**Which of the crystals of three elements has the wanted Debye temperature**

There are 11 crystals of three elements to choose from. The aim is a Debye temperature of 213 K, within 20 K. Candidates are calculated one after the other with PET-MAD-S 1.6 in UPET. The mean atomic mass of all candidates is already available. It is listed below.

```
candidate     structure  mean atomic mass (u)
MgAuSb     half-Heusler                 114.3
CsK3Se6              Cm                  72.4
MgZn4Te5          I-4m2                  92.4
Al4Sb3As            R3m                  68.5
ScIrAs            P-62m                 104.0
Ti3Cu2W          P4/mmm                  75.8
Cs2SiS4            C2/m                  60.3
Li8TiO6          P6_3cm                  13.3
Sc3InN4            R-3m                  38.2
TlPbI3             Pnma                 158.5
ZrPN3              Amm2                  32.8
```

Within crystals of three elements, crystals with a higher mean atomic mass mostly show a lower Debye temperature. This comes from earlier results. It guides which candidate we try.

1. The first candidate is ScIrAs. Its Debye temperature comes out at 326 K.
2. Since the result is too high, the next candidate has a higher mean atomic mass. It is MgAuSb, whose mean atomic mass is 114.3 u. The calculation gives 219 K.

The result lies within the tolerance. So this is the crystal sought.